Which of 10 crystals that contain indium has a transverse speed of sound of 2.9 km/s, within 0.1 km/s? We calculate the transverse speed of sound one candidate at a time with SevenNet-0 in SevenNet. The table below lists the volume per atom for each candidate, taken from earlier calculations.

| candidate | structure | volume per atom (Å³) |
|---|---|---|
| InBN2 | P-4m2 | 10.3 |
| Ga3InSb2AsP | Cm | 27.4 |
| Al3InSb2P2 | R3m | 26.8 |
| ScZn3InO6 | R3m | 12.9 |
| ScAlIn2O6 | P-6m2 | 12.3 |
| AlInO3 | R-3 | 10.9 |
| Mg6InSn | P4/mmm | 22.8 |
| YSc4InN6 | C2/m | 12.3 |
| K2In2TeSO2 | Pmm2 | 27.5 |
| AlInS3 | R-3 | 20.1 |

Earlier results for crystals that contain indium show that those with a larger volume per atom mostly have a lower transverse speed of sound. We use this to guide the choice.

First we compute YSc4InN6 and find a transverse speed of sound of 4.2 km/s.

That is too high, so we take a crystal with a larger volume per atom: Mg6InSn, with 22.8 Å³. It gives 1.4 km/s.

Too low, so we turn to a smaller volume per atom and pick ScZn3InO6 (12.9 Å³). The result is 2.9 km/s.

That matches the target 2.9 km/s within the tolerance, and the search stops at this crystal after three runs.